Which of 10 crystals of three elements has a formation energy of −1.05 eV/atom, within 0.09 eV/atom? The formation energy is calculated with SevenNet-l3i5 in SevenNet, one candidate at a time.

The mean atomic mass of the candidates, known in advance, is listed below.

\begin{tabular}{lrr}
\hline
candidate & structure & mean atomic mass (u) \\
\hline
Co2PdGe & Heusler & 74.23 \\
Al2PtRh & P4/mmm & 87.99 \\
Ta3Mo3N4 & P4mm & 88.67 \\
Cu2AgIr & C2/m & 106.80 \\
Cd3Ni4Si3 & Pm & 65.63 \\
TiSnO4 & Pmn2\_1 & 38.43 \\
Rb2SnF6 & P-3m1 & 44.85 \\
V2MnFe & P4/mmm & 53.17 \\
CsTiCl3 & cubic perovskite & 57.43 \\
TaBiO4 & Cmmm & 75.65 \\
\hline
\end{tabular}

For crystals of three elements, earlier results link a higher mean atomic mass to a higher formation energy in most cases. The choice of the next candidate follows this trend.

First comes Ta3Mo3N4. Its formation energy is −0.77 eV/atom.

To lower the result, a crystal with a lower mean atomic mass is taken: Al2PtRh (87.99 u). Its result is −1.04 eV/atom.

This crystal meets the target of −1.05 eV/atom within the tolerance and is the one that was looked for.